Which of 9 crystals of space group I-42d that contain phosphorus has a shear modulus of 23.8 GPa, within 2.0 GPa? We calculate the shear modulus for one candidate at a time, using PBEsol in VASP 6.6.1. The formation energy of each candidate has been calculated before. These results are collected below.

\begin{tabular}{lr}
\hline
candidate & formation energy (eV/atom) \\
\hline
AgPN2 & -0.19 \\
CdPbP2 & 0.12 \\
MgPbP2 & -0.07 \\
CuGeP2 & -0.05 \\
In2AsP & -0.20 \\
Ga2AsP & -0.36 \\
ZnGeP2 & -0.21 \\
MgGeP2 & -0.29 \\
CuPN2 & -0.32 \\
\hline
\end{tabular}

Among crystals of space group I-42d that contain phosphorus, a higher formation energy has mostly gone with a lower shear modulus in earlier results. This helps us decide which candidate to try.

We start the search with Ga2AsP and obtain 48.1 GPa. That is too high, so next we pick a crystal with a higher formation energy: ZnGeP2, at -0.21 eV/atom. It gives 51.2 GPa. For ZnGeP2 the value went the wrong way, although the rule of thumb said otherwise. The formation energy alone does not decide the outcome, and we continue. We are above the target, so the next crystal should have a higher formation energy. MgPbP2 fits, with -0.07 eV/atom, and gives 22.0 GPa. That value is near enough to the target, and we stop here with this crystal.